Screening crystals of four elements by formation energy

This section describes a search over 8 crystals of four elements. The target is a formation energy of -0.41 eV/atom, with a tolerance of 0.05 eV/atom, and each formation energy is computed with MACE-MPA-0 in MACE, one candidate at a time. Earlier calculations provide the mean nearest-neighbour distance of every candidate, as summarized in the following table.

| candidate | structure | mean nearest-neighbour distance (Å) |
|---|---|---|
| Al3In2AsP4 | R3m | 2.420 |
| KLiTa2S6 | Cmmm | 2.547 |
| Ga4CdSnO8 | F-43m | 2.075 |
| SrSnBi2O6 | R32 | 2.150 |
| AlGa3Sb3As | Amm2 | 2.589 |
| SrMgTi2O6 | I4mm | 1.948 |
| AlGaInN3 | P3m1 | 1.955 |
| ZnCuRh4O8 | F-43m | 2.040 |

In crystals of four elements, as earlier results show, the formation energy is mostly higher when the mean nearest-neighbour distance is larger. This served as our guide in the search.

We start with Ga4CdSnO8, which gives -1.71 eV/atom.

The last result falls short, so we go to Al3In2AsP4, where the mean nearest-neighbour distance is larger (2.420 Å). The calculation gives -0.43 eV/atom.

That matches the target of -0.41 eV/atom, and the search stops after two runs.